Tuning the maximum zone-centre phonon frequency without LO shift of PdTe2 (Pa-3) by pressure

The task is to locate the pressure at which PdTe2 (Pa-3) reaches a maximum zone-centre phonon frequency without LO shift of 178.73 cm⁻¹, with a tolerance of 0.90 cm⁻¹. Calculations were done with PBEsol in VASP. Runs are available only at 0, 1, 2, 3 and 4 GPa.

Run 1 was made at 1 GPa and gave 169.89 cm⁻¹. A second point is needed to find the direction, as the value is too low. At 2 GPa it is 174.34 cm⁻¹. Drawing a straight line through the last two results puts the target near 3.0 GPa. At 3 GPa, the nearest setting available, the result is 178.60 cm⁻¹. This lies within tolerance of the target of 178.73 cm⁻¹, and the search ends after three runs.

The table below gives every run from this memo, in order of execution.

| pressure (GPa) | max. phonon at Γ, no LO shift (cm⁻¹) |
|---|---|
| 1 | 169.89 |
| 2 | 174.34 |
| 3 | 178.60 |